## Finding the pressure that gives AgW (CsCl type) a chosen lattice parameter a

The question is which pressure brings the lattice parameter a of AgW (CsCl type) to 3.164 Å, within 0.002 Å. Runs with EAM in LAMMPS are used to find it. The search is restricted to 0, 3, 6, 9 and 12 GPa, since runs are possible at these settings alone.

The initial setting is 0 GPa. It gives 3.207 Å. It is known that pressure usually shortens the lattice parameters. With the current value too high, this fixes the side on which the next setting lies. The run at 6 GPa gave 3.185 Å. Drawing a straight line through the last two points places the target near 11.7 GPa. At 12 GPa, the nearest setting, the result is 3.164 Å. The result meets the target of 3.164 Å within the tolerance. No further run is needed, and the search ends after three runs.

For reference, the following table gathers the runs in their original order.

```
pressure (GPa),a (Å)
0,3.207
6,3.185
12,3.164
```